Pressure needed to reach a target volume per atom for ZrTe (Pnma)

At which pressure does the volume per atom of ZrTe (Pnma) reach 23.116 Å³, within 0.030 Å³? Calculations with PBEsol in VASP answer this. At settings other than 0, 1, 2 and 3 GPa, no runs can be done.

With 0 GPa as the starting point, the value is 23.764 Å³.

So far the result is too high. Because pressure lowers the volume per atom, the search turns to 2 GPa. The run there gives 23.307 Å³.

By a linear estimate, the target lies at about 2.8 GPa. Running at the nearest setting, 3 GPa, yields 23.096 Å³.

This falls within the tolerance, so the search for 23.116 Å³ ends with three runs.